At which biaxial strain in the (0001) plane does the mean nearest-neighbour distance of CdHgTeSe (P3m1) come to 2.7296 Å, within 0.0020 Å? The question is addressed by calculations with SevenNet-l3i5, carried out in SevenNet. Calculations are available only at -3, -2, -1 and 0 %, so the question can be answered only for these settings.

For the first run, at 0 %, the value obtained is 2.7417 Å.
It is known that stretching a crystal usually moves its atoms apart. With the current value too high, the search therefore continues at -1 %, where the result is 2.7334 Å.
Although the last step went the right way, it fell short, so the next run is made further on at -2 %. It yields 2.7251 Å.
The target 2.7296 Å falls between the results for -2 % and -1 %, which are adjacent settings. Both miss the tolerance. Closest: -1 %, at 2.7334 Å. A straight line between the two results crosses the target near -1.5 %.